Target: an ionisation energy of 7.325 eV, within 0.100 eV, among 8 sheets that contain cadmium. Each candidate is calculated in turn using PBE0@PBE in GPAW 26.7.0. Before the calculations, the structures were relaxed using PBE+D3(BJ). Below is the band gap of each candidate, taken from earlier calculations.

\begin{tabular}{lrr}
\hline
candidate & form & band gap (eV) \\
\hline
MgCdI4 & 2 layers & 3.959 \\
ZnCdCl4 & 2 layers & 6.034 \\
CdMoTeO6 & single layer & 5.458 \\
CdBiClO2 & 2 layers & 4.819 \\
CdCl2 & single layer & 6.027 \\
MgCdCl4 & 2 layers & 6.333 \\
CdPbTe2 & 3 layers & 1.783 \\
CdSbSe3 & single layer & 2.298 \\
\hline
\end{tabular}

Among sheets that contain cadmium, a larger band gap has mostly gone with a higher ionisation energy in earlier results. The choice follows this.

The first candidate is CdPbTe2, with an ionisation energy of 5.935 eV.

The last result is too low, so a crystal with a larger band gap comes next: MgCdI4, at 3.959 eV. It gives 7.266 eV.

The result for MgCdI4, 7.266 eV, meets the target of 7.325 eV.